Calculations with PBE in Quantum ESPRESSO are made for one candidate after another, to find which of 15 crystals of space group I4mm that contain oxygen has a formation energy of -3.1600 eV/atom within 0.0600 eV/atom. For all candidates the mean atomic mass is known in advance, as listed here.

| candidate | mean atomic mass (u) |
|---|---|
| NaLuVO4 | 44.7 |
| ZrHfPb2O6 | 78.0 |
| CaYGaO4 | 37.5 |
| PbSbBrO2 | 88.2 |
| Y4Br3ClO4 | 57.9 |
| WSnO5 | 54.6 |
| Sr2CaTi2O7 | 35.3 |
| Sr3FeWO7 | 51.2 |
| Sr2CaHf2O7 | 57.0 |
| Sr3VMoO7 | 43.5 |
| SrYGaO4 | 44.3 |
| WGeO5 | 48.1 |
| NaLaVO4 | 39.5 |
| Sr2CaZr2O7 | 42.5 |
| CaYScO4 | 34.0 |

Previous calculations on crystals of space group I4mm that contain oxygen show a tendency for the formation energy to be higher when the mean atomic mass is higher, and this informs the selection. For the first candidate, WGeO5, the formation energy is found to be -1.7028 eV/atom. The value lies above the target. The next candidate has a lower mean atomic mass: CaYScO4, at 34.0 u, which gives -3.1759 eV/atom. This lies within the tolerance of the target, and the crystal is the one looked for. The search ends after two runs.